Here we search for one setting. What thickness of a film with (11-20) faces brings the mean nearest-neighbour distance of MgZnO2 (P3m1) to 1.929 Å? We accept any result within 0.001 Å. The runs use Quantum ESPRESSO with PBEsol. Keep in mind that we cannot pick any setting we like. Runs exist for 4.9, 6.5, 8.2 and 9.8 Å and nothing else.

First try: 8.2 Å. This gives 1.923 Å. The value is below the target. With a single point we cannot yet see the direction. We try 4.9 Å. The result is 1.906 Å.

That moved us away from the target. We turn around and try 9.8 Å. The result is 1.928 Å. This is within the tolerance, and the search ends. In total we made three runs.